## Finding the shear strain between [1-100] and [11-20] that gives BN (wurtzite) a target mean nearest-neighbour distance

A mean nearest-neighbour distance of 1.534 Å, within 0.001 Å, is targeted for BN (wurtzite) by varying the shear strain between [1-100] and [11-20]. All runs were made in the unnamed code with HISS. Runs can only be performed at the following settings: 0, +1.12, +2.25 and +3.38 %.

The first run, at 0 %, gives 1.549 Å.

The first run was made at an extreme of the available settings, and its result was too high. Only settings on one side therefore remain, so +1.12 % was tried next. This gave 1.544 Å.

A straight line through the last two runs reaches the target at about +3.4 %. The nearest available setting is +3.38 %, which gives 1.534 Å.

That lies within the tolerance, and no further runs were needed.